Adjusting biaxial strain in the (0001) plane to reach a target band gap for ScAlN2 (P3m1)

Calculations with LAK in VASP are used to find the biaxial strain in the (0001) plane that gives ScAlN2 (P3m1) a band gap of 3.233 eV, with a tolerance of 0.020 eV. Runs are available at -4.5, -3, -1.5 and 0 % and at no intermediate or further settings.

The first calculation is done at 0 % and gives 3.624 eV. With the first run at the edge of the range giving too high a value, the search could only move in one direction. -1.5 % was therefore used next and gave 3.494 eV. A linear estimate from the last two results gives about -4.5 %. The closest setting that can be used is -4.5 %, and it gives 3.229 eV. This is sufficiently close to the target of 3.233 eV, so the search ends after three runs.